Using the chgnet package with CHGNet 0.3.0, several runs were made to find the biaxial strain in the (100) plane at which Mg2ZnCdO4 (C2/m) has a density of 5.458 g/cm³, allowing a difference of 0.010 g/cm³. Calculations can only be carried out at the following settings: -2, -1, 0, +1 and +2 %.

The search starts at 0 %, where the result is 5.510 g/cm³.

At this stage the value is too high. Since stretching a crystal usually lowers its density, the search moved to +2 %, and the calculation there gave 5.396 g/cm³.

A straight line through the last two runs reaches the target at about +0.9 %. The nearest setting available is +1 %, which gives 5.455 g/cm³.

This meets the target of 5.458 g/cm³ within the tolerance, and the search ends.